## Results of the formation energy search over crystals of space group R32

To find which of 12 crystals of space group R32 reaches a formation energy of -0.8505 eV/atom (within 0.0900 eV/atom), I calculated candidates one after the other using r2SCAN in VASP. Earlier calculations already give the mean nearest-neighbour distance of every candidate, listed below.

| candidate | mean nearest-neighbour distance (Å) |
|---|---|
| AlInO3 | 1.97 |
| AlGaO3 | 1.89 |
| ScInO3 | 2.10 |
| CaTiAl2O6 | 1.89 |
| LaTi2BiO6 | 2.09 |
| ZrIn2PbO6 | 2.09 |
| Nb3Ga2W3 | 2.60 |
| YSc2AlO6 | 1.94 |
| CaZrIn2O6 | 2.07 |
| TaNbAg2O6 | 2.08 |
| SrSc2B2O7 | 1.61 |
| SrNbAl2O6 | 1.95 |

To choose, I relied on what earlier results show for crystals of space group R32: where the mean nearest-neighbour distance is larger, the formation energy is mostly higher too.

Starting with CaTiAl2O6, I got a formation energy of -3.1955 eV/atom. Since the result was too low, I moved to a crystal with a larger mean nearest-neighbour distance, Nb3Ga2W3 (2.60 Å), and got -0.0967 eV/atom. To bring the value down, I chose LaTi2BiO6, with a smaller mean nearest-neighbour distance of 2.09 Å, and it gave -2.8876 eV/atom. That is too low, so the next candidate needed a larger mean nearest-neighbour distance: ScInO3, with 2.10 Å. It gave -2.8384 eV/atom. The search has come to an end without a match. Going by the results so far and the rule that guided the search, the crystal we want should have a mean nearest-neighbour distance between 2.10 Å and 2.60 Å, but none of the untried candidates falls in that range. The closest I got was Nb3Ga2W3, at -0.0967 eV/atom.